**A target Debye temperature among crystals of space group R-3m**

We search among 11 crystals of space group R-3m for one with a Debye temperature of 350 K within 10 K, computing one candidate at a time with MACE-MPA-0 in MACE. Earlier calculations give the mean nearest-neighbour distance for every candidate, as the following table shows.

```
candidate  mean nearest-neighbour distance (Å)
AgW3                                     2.675
Ti2FePt3                                 2.633
Sc4VN5                                   2.187
RhPb                                     2.828
KGdTe2                                   3.247
YInN2                                    2.400
Ge4SnSe5                                 2.853
Co2RhIr                                  2.616
Zr5As3C2                                 2.529
CrMoN2                                   2.106
Fe3Mo3Sn2                                2.620
```

Among crystals of space group R-3m, a larger mean nearest-neighbour distance has mostly gone together with a lower Debye temperature in earlier results, and the search makes use of this.

For RhPb, the first candidate, we obtain a Debye temperature of 156 K. Since the result is too low, we go to a smaller mean nearest-neighbour distance: Zr5As3C2, at 2.529 Å, gives 455 K. Drawing a straight line through the last two results, we expect the target at a mean nearest-neighbour distance of about 2.634 Å. The nearest candidate left is Ti2FePt3 (2.633 Å), which yields 351 K. With its value inside the tolerance around the target of 350 K, this crystal completes the search after three runs.